Here's a search through 11 crystals of space group R-3m that contain oxygen for a band gap of 4.2 eV (tolerance 0.2 eV). Each band gap is an r2SCAN calculation in GPAW 26.7.0, done one candidate at a time. The table below lists the formation energy of each candidate, as known from earlier calculations.

<table>
<tr><th>candidate</th><th>formation energy (eV/atom)</th></tr>
<tr><td>NaRhO2</td><td>-1.2898</td></tr>
<tr><td>K2SrC2O6</td><td>-2.1626</td></tr>
<tr><td>Y4Ti3SnO14</td><td>-3.4506</td></tr>
<tr><td>ZrNbO4</td><td>-3.1051</td></tr>
<tr><td>Ba2CaB2O6</td><td>-3.0713</td></tr>
<tr><td>NaTlO2</td><td>-1.2251</td></tr>
<tr><td>Al6O</td><td>-0.5030</td></tr>
<tr><td>LaCuO2</td><td>-2.4775</td></tr>
<tr><td>Co4Cu3PtO8</td><td>-1.0463</td></tr>
<tr><td>Cu2H3ClO3</td><td>-0.8347</td></tr>
<tr><td>SnCO4</td><td>-0.9348</td></tr>
</table>

For crystals of space group R-3m that contain oxygen, earlier results suggest that those with a higher formation energy mostly have a smaller band gap. That helps narrow down which candidate to try.

The first candidate is NaTlO2, and its band gap comes out at 1.1 eV. The value falls short, so the search moves to a lower formation energy. Ba2CaB2O6, with -3.0713 eV/atom, comes out at 5.0 eV. Drawing a straight line through the previous two points, the target should be near a formation energy of -2.6926 eV/atom. The nearest remaining candidate is LaCuO2, at -2.4775 eV/atom, which gives 2.8 eV. After three runs, I have to report that the search came up empty. The results and the search rule both point to a formation energy somewhere between -3.0713 eV/atom and -2.4775 eV/atom, and there's no untried candidate in that interval. Ba2CaB2O6's value of 5.0 eV was the nearest we got.